This search goes through 12 crystals that contain phosphorus to find one with a bulk modulus of 67.9 GPa, within 6.0 GPa. The bulk modulus is calculated for one candidate at a time, using PBE in the unnamed plane-wave code.

For each candidate, the volume per atom is already known from earlier calculations:

```
candidate          volume per atom (Å³)
OsBiP (Pmn2_1)                    19.65
InPS4 (I-4)                       26.18
Al6AsP5 (P31m)                    21.29
Al4As2PN (Cm)                     18.92
Ga4SbAs2P (P-42m)                 24.46
Al2Ga4As3P3 (Cm)                  22.21
TaSbP4O10 (Pc)                    15.39
TiSnP2N6 (Imm2)                   13.64
Al2AsP (C2)                       22.14
NbCrW2P2 (P4mm)                   14.61
Al4GaAs4P (R3m)                   22.98
ZrAsPS6 (Pm)                      27.22
```

To choose among the candidates, we lean on earlier results for crystals that contain phosphorus. In those, a larger volume per atom mostly came with a lower bulk modulus. First up is Al4As2PN, with a bulk modulus of 84.9 GPa. That is too high. The next candidate, Al6AsP5, has a larger volume per atom (21.29 Å³) and gives 79.9 GPa. Drawing a straight line through the last two points, the target should be near a volume per atom of 26.98 Å³. We take ZrAsPS6 (27.22 Å³), the nearest one left, and get 16.9 GPa. A linear estimate from the last two results points to a volume per atom of roughly 22.42 Å³. The closest remaining candidate is Al2Ga4As3P3, at 22.21 Å³, which gives 70.3 GPa. The result falls inside the tolerance, so this crystal is the one we were after.